Using MACE-MPA-0 in MACE, I look for the strain along [100] under uniaxial stress at which the density of HfTi5N6 (C2/m) equals 6.988 g/cm³, within 0.006 g/cm³. You can choose among -1.6, -0.8, 0, +0.8 and +1.6 %, since these are the settings at which runs can be done.

Starting at 0 %, I obtain 6.958 g/cm³. The value so far is too low. Since stretching a crystal usually lowers its density, I know which side to search on, and I try −0.8 % next. It gives 6.987 g/cm³. Close enough: the search finishes here, after two runs in total.